# Adjusting pressure to reach a set volume per atom for ZnGa2Ni (P-3m1)

Runs with AM05 in VASP are used to locate the pressure at which the volume per atom of ZnGa2Ni (P-3m1) equals 14.796 Å³, within 0.040 Å³. Available settings for the runs: 0, 2, 4 and 6 GPa. No other values can be run.

First run at 0 GPa: 15.439 Å³.
Current value: too high. Since pressure lowers the volume per atom, the next setting is 4 GPa. Result: 14.817 Å³.
That meets the target 14.796 Å³ within tolerance. Search stopped after two runs.